# Screening crystals of three elements by their bulk modulus

Which of these 8 crystals of three elements has a bulk modulus of 145.29 GPa, within 4.00 GPa? The bulk modulus is calculated for one candidate at a time with PET-OMat-S in UPET 0.3.1. Earlier calculations give the volume per atom for each candidate:

| candidate | structure | volume per atom (Å³) |
|---|---|---|
| SrLi2Ga | R-3m | 24.64 |
| InNi2Cu | I4/mmm | 13.29 |
| Al3GaNi4 | P4/mmm | 12.08 |
| Co2BrN | P3m1 | 14.21 |
| Si6Ge5Sn | P3m1 | 22.87 |
| Al2GaP3 | P3m1 | 20.88 |
| VBrN | Cmmm | 15.16 |
| HfCoSi | half-Heusler | 16.11 |

For crystals of three elements, the volume per atom and the bulk modulus have mostly moved in opposite directions in earlier results. So we pick candidates with that in mind.

1. First up is Co2BrN, with a bulk modulus of 50.31 GPa.
2. That is below the target. A crystal with a smaller volume per atom should help, so Al3GaNi4 (12.08 Å³) is next, giving 156.89 GPa.
3. The linear estimate is a volume per atom of about 12.31 Å³. InNi2Cu, whose volume per atom is 13.29 Å³, comes nearest and gives 143.21 GPa.

This is the crystal we were looking for, so the search stops here.